At which thickness of a film with (110) faces does the minimum direct gap of SiS2 (I-42d) reach 2.455 eV, within 0.004 eV? This question is answered by calculations with PBEsol+D3(BJ) in GPAW 26.7.0. Structural relaxation was carried out beforehand, with PBE. The setup permits calculations at 8, 10, 12 and 14 Å, and no other values can be chosen.

At 14 Å, the calculation yields 2.476 eV.

An initial value above the target, obtained at the limit of the range, left settings on only one side to try. Next was 10 Å: 2.446 eV.

Between 10 Å and 14 Å the value passes the target. The setting 12 Å in this interval is tried next and yields 2.457 eV.

Since this is within the tolerance, the search is complete.

For reference, the following table summarises every run in the sequence in which it was performed.

| thickness (Å) | minimum direct gap (eV) |
|---|---|
| 14 | 2.476 |
| 10 | 2.446 |
| 12 | 2.457 |